Using PBEsol in VASP 6.6.1, we searched for the biaxial strain in the (0001) plane at which Zn3AlInO6 (R3m) has a mean nearest-neighbour distance of 1.9500 Å, within 0.0006 Å. Only -3, -2, -1 and 0 % are available as settings for the runs.

Starting at 0 %, we obtain 1.9530 Å.

It is known that stretching a crystal usually moves its atoms apart. The result so far was too high, so the next setting was -1 %. This gave 1.9502 Å.

The search stops here, since the result matches 1.9500 Å within the tolerance.